# Which biaxial strain in the (100) plane gives In8Sb3As2P3 (Pm) the wanted in-plane stress

For In8Sb3As2P3 (Pm), we vary the biaxial strain in the (100) plane and calculate the in-plane stress with SevenNet-0 in SevenNet 0.13.0 until it meets 0.904 GPa, within 0.200 GPa. The available runs cover -3, -1.5, +1.5 and +3 % and no other settings.

The search begins at −1.5 %, with a result of −0.997 GPa. The current result is too low, and more stretching needs more tensile stress. The next run therefore uses +1.5 % and yields 0.890 GPa. This value falls within the tolerance, and the search concludes.